**Selection among crystals of space group R3m by density**

Among 12 crystals of space group R3m, which one has a density of 10.25 g/cm³, to within 0.30 g/cm³? Candidates are calculated one after the other with PET-OMat-S in UPET 0.3.1.

The table below gives the known mean atomic mass of every candidate.

```
candidate    mean atomic mass (u)
Y5Ga2N7                      48.7
NbCrSiC                      46.2
Hf2TaNbC2N2                  85.4
YSc3GaN5                     36.4
ScInN2                       46.9
Co2RhRu2                     84.6
Ti4MoCN4                     35.5
CoNi2Pd2                     77.8
MgZn4Te2Se3                  77.8
CaAl4As4Se                   52.7
CrCd2FePt2                  120.5
Ta2GaC                      110.9
```

Among crystals of space group R3m, a higher mean atomic mass has mostly been found together with a higher density in earlier results, and the search is directed accordingly.

1. The first calculation is carried out for CaAl4As4Se and yields a density of 3.44 g/cm³.
2. As the result is too low, a candidate with a higher mean atomic mass is taken next. For Ta2GaC (110.9 u), the calculation gives 12.77 g/cm³.
3. A linear estimate from the two most recent results puts the target near a mean atomic mass of 95.2 u. The nearest remaining candidate is Hf2TaNbC2N2 (85.4 u), which yields 12.22 g/cm³.
4. Being above the target, this result points to a crystal with a lower mean atomic mass. CoNi2Pd2, whose mean atomic mass is 77.8 u, gives 10.08 g/cm³.

This crystal is therefore the one sought, and the search ends after four runs.